At which pressure does the density of AlGa3O6 (Cm) reach 5.32 g/cm³, within 0.02 g/cm³? To answer this, we ran PBE calculations in SIESTA. Runs exist for 0, 2, 4 and 8 GPa and for no other settings.

A first calculation at 0 GPa comes out at 5.11 g/cm³. So far the result is too low. We know that pressure raises the density, so the search moves to 2 GPa. That run gives 5.18 g/cm³. Since the last step helped but not enough, we push on to 8 GPa, which gives 5.36 g/cm³. Somewhere between 2 GPa and 8 GPa the target is reached. A run at 4 GPa, in that range, gives 5.24 g/cm³. The search ends without a match. The target of 5.32 g/cm³ falls between the results for 4 GPa and 8 GPa, two neighbouring settings, and neither comes close enough. The nearest is 8 GPa at 5.36 g/cm³, and a linear estimate puts the target at about 6.7 GPa.